Determination of the biaxial strain in the (001) plane required for a given band gap of ZrSi5N8 (I-4)

We determine the biaxial strain in the (001) plane for which the band gap of ZrSi5N8 (I-4) comes to 4.766 eV, within 0.005 eV, by a sequence of calculations with HSE06@PBE in GPAW 26.7.0. The geometries on which these values rest were obtained by relaxation with LDA. At settings other than -1.5, -0.75, 0 and +0.75 %, no runs could be done.

The first run, at 0 %, gives 4.803 eV. Being too high, the result calls for a change of setting whose direction is not yet known. The run at -0.75 % gives 4.768 eV. Since this value satisfies the tolerance, the search terminates after two runs.